## Finding the biaxial strain in the (10-10) plane at which SiO2 (P6_322) has the required mean nearest-neighbour distance

At which biaxial strain in the (10-10) plane does the mean nearest-neighbour distance of SiO2 (P6_322) reach 1.625 Å, within 0.001 Å? This is answered with PBE calculations in VASP. The accessible settings are limited to -1.2, 0, +1.2 and +2.4 %, and no intermediate values can be run.

Starting at 0 %, the result is 1.620 Å. It is known that stretching a crystal usually moves its atoms apart. With the current value too low, the search moves to +2.4 %, and the run returns 1.628 Å. The last two runs, joined by a straight line, put the target near +1.5 %. +1.2 % is the closest available setting and gives 1.625 Å. This is within the tolerance of the target, and the search ends.